On the biaxial strain in its plane needed for a given ionisation energy in GeSe (single layer)

At which biaxial strain in its plane does the ionisation energy of GeSe (single layer) reach 4.80 eV, within 0.02 eV? Calculations with PW91 in GPAW 26.7.0 answer this. Runs could be performed at -0.8, 0, +0.8 and +1.6 % and at no other settings.

At -0.8 %, the first run yields 4.45 eV. With the first run placed at the extreme end of the range and its result too low, the search could only move in one direction. 0 % was therefore tried next, giving 4.57 eV. On a straight line through the two latest results, the target falls at about +1.53 %, and the run at +1.6 %, the nearest available setting, gives 4.80 eV. The result falls within the tolerance, which concluded the search.

Below, each of the runs described in this section is listed in the order in which it was made.

```
strain (%)  ionisation energy (eV)
-0.8                          4.45
0                             4.57
1.6                           4.80
```